The task is to find the biaxial strain in the (001) plane at which the minimum direct gap of SrZrO3 (Cmcm) reaches 3.44 eV, within 0.01 eV. PBEsol calculations in SIESTA 5.4.2 provide the answer. The setup permits calculations at -2.25, -1.5, -0.75 and 0 % and at no other settings.

At 0 %, the first run yields 3.48 eV. The search opens at the extreme end of the range, and the result there is too high. That leaves settings on one side only. We run −1.5 % next and obtain 3.39 eV.

The straight line through the two latest runs hits the target at about −0.67 %. We take −0.75 %, the nearest setting, and obtain 3.44 eV. The result lies within the tolerance, which ends the search after three runs.